## Which pressure gives CoNi4Si10 (R-3m) the mean nearest-neighbour distance we want?

The task is to find the pressure at which CoNi4Si10 (R-3m) has a mean nearest-neighbour distance of 2.317 Å, within 0.002 Å. I use PBE in SIESTA for the calculations. You can choose among 0, 3, 6 and 9 GPa, since these are the settings at which runs can be done.

I start at 0 GPa and get 2.333 Å.

With the value too high, I look at what we know: pressure usually brings the atoms closer together. This points me to 3 GPa, and that run gives 2.318 Å.

This meets the target of 2.317 Å within the tolerance, and the search stops.